To find the share of Au replaced by Co that gives Au (fcc) a Poisson's ratio of 0.42 (within 0.01), we ran a series of PET-OMat-S calculations in UPET. Only the settings 0, 25, 50, 75 and 100 % can be used here, so any value in between has to be judged from these runs.

Run 1 is at 75 % and yields 0.29. Too low. One run is not enough to know which way to go, so the next run is at 100 %. It gives 0.26. The last change took us further from the target. Running instead at 50 %, on the opposite side, gives 0.36. A straight line through the last two runs reaches the target at about 20 %. The nearest available setting is 25 %, which gives 0.43. This falls inside the tolerance, so no further runs are needed. In total the search took four runs.

For reference, every run is collected in the following table in the order it was carried out.

\begin{tabular}{lr}
\hline
share replaced (\%) & Poisson's ratio \\
\hline
75 & 0.29 \\
100 & 0.26 \\
50 & 0.36 \\
25 & 0.43 \\
\hline
\end{tabular}